The lattice parameter a of crystals of space group I4/mmm that contain silicon and a search for a chosen value

Which of 12 crystals of space group I4/mmm that contain silicon has a lattice parameter a of 4.0582 Å, within 0.0300 Å? To find out, we calculate the lattice parameter a with LDA in Quantum ESPRESSO, one candidate at a time.

Here are the candidates with their mean atomic mass, which is known in advance.

```
candidate	mean atomic mass (u)
LaOs2Si2	115.1
SrCu2Si2	54.2
SrAu2Si2	107.5
LaRh2Si2	80.2
SrAg2Si2	71.9
SrPd2Si2	71.3
LaIr2Si2	115.9
Li2SiN2	14.0
CaCu2Si2	44.7
MoSi2	50.7
CaRh2Si2	60.4
HfNi2Si2	70.4
```

Our choice was guided by earlier results for crystals of space group I4/mmm that contain silicon, which show that those with a higher mean atomic mass mostly also have a larger lattice parameter a. The calculation for LaOs2Si2, the first candidate, gives 4.1690 Å. The result is above the target. Following the rule of thumb, we turn to a lower mean atomic mass and try SrAu2Si2 (107.5 u), which gives 4.3503 Å. The result for SrAu2Si2 does not fit the rule of thumb, since it lies further from the target than before. More than the mean atomic mass must play a part, so we keep searching. Since we are above the target, we look for a lower mean atomic mass. For LaRh2Si2 it is 80.2 u, and the result is 4.0643 Å. This is the crystal we were looking for, so the search ends here after three runs.